Among 12 crystals that contain potassium we look for a crystal whose band gap is 7.25 eV to within 0.20 eV. Each candidate is calculated separately with PW91, using FLEUR MaX-R8.1. Structural relaxation preceded the calculations and was done with PBE. The search is guided by the mean atomic mass, which is known for all candidates:

```
candidate                  mean atomic mass (u)
KYS2 (R-3m)                                  48
KNbSO2 (P4mm)                                39
K2SiF6 (Fm-3m)                               24
KNaInHg (P4/nmm)                             94
KGeAsCl2 (P-6m2)                             52
K2TaSbO6 (Fm-3m)                             48
KAg (P4/mmm)                                 73
KF (rock salt)                               29
K4AgAuBi2 (C2/m)                            110
KNbSe2 (P6_3/mmc)                            72
KTaSe3 (cubic perovskite)                    91
CsKAgSbCl6 (F-43m)                           61
```

For crystals that contain potassium, earlier results suggest that a higher mean atomic mass usually comes with a smaller band gap, so the choice follows that trend.

We start with K2TaSbO6, which gives 2.30 eV. This is too low, so a crystal with a lower mean atomic mass is taken next: K2SiF6, with 24 u. It gives 7.28 eV. Since this value is within the tolerance of the target, the crystal is the one sought, found after two runs.